Using PBEsol in the unnamed plane-wave code, the density is calculated for one candidate after another, in order to find which of 11 crystals of space group P-6m2 that contain tin reaches 6.14 g/cm³ within 0.20 g/cm³. The table below lists the mean atomic mass of each candidate, which is already known.

| candidate | mean atomic mass (u) |
|---|---|
| V3Fe3Sn2 | 69.7 |
| AlInSn4O2 | 81.1 |
| Pt2SnBi | 179.5 |
| LaCeRu2Sn2 | 119.8 |
| InNi6Sn | 73.2 |
| Ni2SnBi | 111.3 |
| Pd2SnBi | 135.1 |
| Cu3Ag3Sn2 | 94.0 |
| Ti6InSn | 65.1 |
| Ti6GaSn | 59.5 |
| Ti12In2TlSn | 70.4 |

Among crystals of space group P-6m2 that contain tin, a higher mean atomic mass has in earlier results mostly gone with a higher density, and the search is guided accordingly.

1. Starting with Cu3Ag3Sn2, the calculated density is 9.67 g/cm³.
2. Since the value is too high, a candidate with a lower mean atomic mass is chosen, namely Ti6GaSn (59.5 u). The calculation gives 5.95 g/cm³.

This lies within the tolerance, and the crystal is accordingly the one sought.